Here the pressure is varied until the volume per atom of LaCuO2 (R-3m) lies within 0.10 Å³ of 17.39 Å³. Every run uses PBE+U and the program SIESTA. Runs are available at 0, 4, 8 and 16 GPa only, so the answer must be sought among these settings.

A first calculation at 0 GPa yields 18.65 Å³.

As the current value is too high and pressure lowers the volume per atom, the search moves to 8 GPa. This gives 17.37 Å³.

That result is close enough to the target of 17.39 Å³, and the search ends after two runs.

To hit 17.39 Å³ exactly, interpolation between the runs points to a setting of about 7.88 GPa.